Which of 9 crystals of space group Cc has a band gap of 3.3 eV, within 0.1 eV? The band gap is calculated for one candidate at a time with SCAN in VASP. The structures used here come from an earlier relaxation with PBE.

The candidates and their known mean atomic masses appear in the table.

\begin{tabular}{lr}
\hline
candidate & mean atomic mass (u) \\
\hline
Au2PbS3 & 116.22 \\
SnSiO4 & 35.13 \\
BaSbCl & 98.18 \\
NbSnBi & 140.20 \\
SnO2 & 50.24 \\
Au2SiS3 & 86.37 \\
GeO2 & 34.88 \\
Si2GeN4 & 26.40 \\
Au2SnS3 & 101.47 \\
\hline
\end{tabular}

Among crystals of space group Cc, a higher mean atomic mass has in earlier results mostly gone together with a smaller band gap. The search draws on this tendency.

The first candidate is GeO2. Its band gap comes out as 3.6 eV.

Since the value is too high, the next candidate should have a higher mean atomic mass. For SnO2 (50.24 u), the result is 2.6 eV.

Through the two latest results we draw a straight line, which meets the target near a mean atomic mass of 39.49 u. We take SnSiO4, with 35.13 u, and obtain 3.3 eV.

The tolerance is satisfied. The search ends with this crystal.